Among 16 point defects in crystals that contain arsenic, we seek one with a change in volume per atom of 3.13 % to within 0.20 %, calculating the change in volume per atom with MACE-MPA-0 in MACE 0.3.16 for one candidate at a time. The distance to the site's neighbours of each candidate, known from earlier calculations, is listed below.

```
candidate,crystal structure,defect,mean distance to neighbours (Å)
AlGaIn4As2P4,C222,"S-doped, cell of 24 atoms",2.6533
Cu3AsSe4,I-42m,16.7% Zn,2.5052
Ga3In4AsP6,Cm,"C-doped, cell of 28 atoms",2.1833
Ca3VAs2C,P-6m2,"Sb-doped, cell of 28 atoms",2.7584
AlGa2As3,Imm2,"Fe-doped, cell of 30 atoms",2.4086
BaRu2As2,I4/mmm,"Ga-doped, cell of 25 atoms",2.4878
In4SbAsP2,R3m,"Al-doped, cell of 32 atoms",2.5404
Al5SbAs4,R3m,"P-doped, cell of 30 atoms",2.4066
Ga2AsP,R3m,25% Te,2.6536
Al3SbAs2,I-4m2,"Ge-doped, cell of 30 atoms",2.5246
SrCo2As2,I4/mmm,"Pt-doped, cell of 25 atoms",2.4997
Cu3AsS4,I-42m,"I-doped, cell of 32 atoms",2.7545
Al3Ga3AsP5,Cm,"Sn-doped, cell of 24 atoms",2.5525
NbAsP,C2/m,"O-doped, cell of 36 atoms",1.6644
ZrNi4As2,P4_2/mnm,6.25% Al,2.5147
Ga4Sb3As,R3m,"Si-doped, cell of 32 atoms",2.4618
```

The choice of candidates is guided by the observation, from earlier results for point defects in crystals that contain arsenic, that a larger distance to the site's neighbours tends to coincide with a larger change in volume per atom.

The search starts with ZrNi4As2 with 6.25% Al, yielding 1.19 %. Since the result lies below the target, the next candidate should have a larger distance to the site's neighbours. The choice is I-doped Cu3AsS4 (2.7545 Å), giving 3.58 %. With the value too high, a smaller distance to the site's neighbours is sought, and S-doped AlGaIn4As2P4 (2.6533 Å) is selected. It returns -1.15 %. With the value too low, a larger distance to the site's neighbours is sought, and Ga2AsP with 25% Te (2.6536 Å) is selected. It returns 3.22 %. Agreement with 3.13 % is achieved within the tolerance, identifying this crystal as the one sought.